Search over biaxial strain in the (001) plane for a target mean nearest-neighbour distance in Li2Zn5Pt5 (Cmm2)

This section describes a search for the biaxial strain in the (001) plane that brings the mean nearest-neighbour distance of Li2Zn5Pt5 (Cmm2) to 2.5386 Å, within a tolerance of 0.0010 Å. All runs used PET-MAD-S 1.6 in UPET. Only the settings -1.5, -1, -0.5 and 0 % are accessible in these calculations.

At 0 %, the first calculation yields 2.5508 Å.

Our value is too high. We know that stretching a crystal usually moves its atoms apart, so the next setting to try is -1 %, and it yields 2.5388 Å.

The result falls within the tolerance, which completes the search after two runs.